### Controlling the density of GeSn (zinc blende) by pressure

Calculations with PET-OMat-S in UPET serve to find the pressure that brings the density of GeSn (zinc blende) to 5.86 g/cm³, to within 0.03 g/cm³. Calculations are available only at 0, 1.5, 3, 4.5 and 6 GPa, so the answer must be chosen from these settings.

The search begins at 3 GPa with a value of 5.61 g/cm³. It is known that pressure raises the density. The present value is too low, so the search moves to 4.5 GPa and obtains 5.74 g/cm³. A linear estimate places the target at about 5.9 GPa. At 6 GPa, the nearest available setting, the result is 5.87 g/cm³. With 5.87 g/cm³ at 6 GPa, the target of 5.86 g/cm³ is met after three runs.